To locate the shear strain ε_xy at which Al (fcc) attains a shortest interatomic distance of 2.790 Å within 0.002 Å, we performed PBEsol calculations in the unnamed code at several settings. Only the settings 0, +0.57, +1.14, +1.43 and +1.71 % are admissible in the runs, which means that the search proceeds over these values alone.

Starting at +1.14 %, we obtain 2.807 Å. The first value is above the target, and to learn which direction to take, we perform a second run at 0 %, where the result is 2.840 Å. A linear estimate based on the two latest runs puts the target near +1.73 %. Running at +1.71 %, the nearest available setting, we obtain 2.791 Å. Since this falls inside the tolerance, the search ends, after three runs in total.